To find a band gap of 1.562 eV, within 0.060 eV, among 12 crystals that contain sulfur, I ran LDA calculations in GPAW 26.7.0 for one candidate after another. Before these calculations, the structures were relaxed with a different method, HSE06.

Below, the candidates are listed with their mean atomic mass, known in advance.

| candidate | structure | mean atomic mass (u) |
|---|---|---|
| GaCd2AgS4 | I-42m | 66.3 |
| Mg5TeSe2S2 | Cm | 47.1 |
| CdCu2SnS4 | I-4 | 60.8 |
| ZnS | P6_3mc | 48.7 |
| SnS | Cmcm | 75.4 |
| CuCSN | P6_3mc | 30.4 |
| SrAu2SiS4 | I222 | 79.7 |
| PbS2 | Fd-3m | 90.4 |
| Bi2SO2 | Pnnm | 96.4 |
| AlAgS2 | P3m1 | 49.7 |
| InCu2BS4 | I-4 | 47.6 |
| MgCu2GeSe2S2 | C2 | 55.8 |

The choice of the next candidate is guided by earlier results for crystals that contain sulfur, in which a higher mean atomic mass mostly coincided with a smaller band gap.

For the first candidate, MgCu2GeSe2S2, the band gap comes out as 0.411 eV. The value is too low. Moving to a lower mean atomic mass, the next candidate was CuCSN, with 30.4 u, and it gave 2.000 eV. Since the result is above the target, I chose a crystal with a higher mean atomic mass, namely InCu2BS4 (47.6 u), which gave 1.021 eV. Too low, so Mg5TeSe2S2 was next, as its mean atomic mass of 47.1 u is lower. The result was 1.577 eV. The result agrees with 1.562 eV, which identifies this crystal as the one sought.